## Selecting one of the crystals that contain sulfur by its band gap

Target: a band gap of 5.2 eV, within 0.2 eV, among 9 crystals that contain sulfur. Method: PBE in the unnamed plane-wave code, one candidate per run. The structures used here had been relaxed beforehand with a different method, PBEsol.

The table gives the known mean atomic mass of all candidates.

```
candidate	structure	mean atomic mass (u)
Ag2SO4	Fddd	44.5
Hg4Se3S	Cm	133.9
TaVS5	Pm	56.0
Zn4Se3S	Cm	66.3
Na2SO4	Fddd	20.3
Cd4Se3S	Cm	89.8
Li2SO4	Fddd	15.7
Na6S5O	P31m	26.2
FeCoS2	Imm2	44.7
```

For crystals that contain sulfur, earlier results suggest that the mean atomic mass and the band gap mostly move in opposite directions. Candidates with a higher mean atomic mass are therefore expected to have a smaller band gap.

Candidate 1 is TaVS5, giving 0.0 eV. The value is too low. We move to a lower mean atomic mass and take Li2SO4 (15.7 u), which gives 6.3 eV. The straight line through the two latest results reaches the target at a mean atomic mass near 22.7 u, so Na2SO4, at 20.3 u the nearest remaining choice, is calculated next. It gives 5.2 eV. This value satisfies the tolerance, and the search among the crystals stops with this one.